Among 14 crystals of space group Immm that contain platinum, a crystal with a shear modulus of 108.03 GPa ± 3.00 GPa is sought. Candidates are calculated one by one with PET-OMat-S in UPET 0.3.1. For each candidate, the mean nearest-neighbour distance from earlier calculations is as follows.

\begin{tabular}{lr}
\hline
candidate & mean nearest-neighbour distance (Å) \\
\hline
Pt2Os & 2.714 \\
Al3CoPtRh & 2.543 \\
MnFeNi5Pt & 2.513 \\
MnNi5PtRu & 2.537 \\
Pd2Pt4Si2Ge & 2.484 \\
Fe2CoPt & 2.477 \\
FeCoNi5Pt & 2.535 \\
Al6Co2Pt & 2.462 \\
MnCoNi5Pt & 2.505 \\
Co2PtSi6 & 2.345 \\
Ni4PtSi10 & 2.363 \\
Pt4Ru & 2.734 \\
VPt2 & 2.705 \\
Mn2Pt & 2.688 \\
\hline
\end{tabular}

For crystals of space group Immm that contain platinum, earlier results indicate that the shear modulus is mostly higher when the mean nearest-neighbour distance is larger. This is used to select candidates.

The first candidate is Ni4PtSi10. Its shear modulus comes out as 35.68 GPa. The result is too low. VPt2, with a larger mean nearest-neighbour distance of 2.705 Å, follows and gives 108.08 GPa. This meets the target within the tolerance, and the search among the crystals ends here.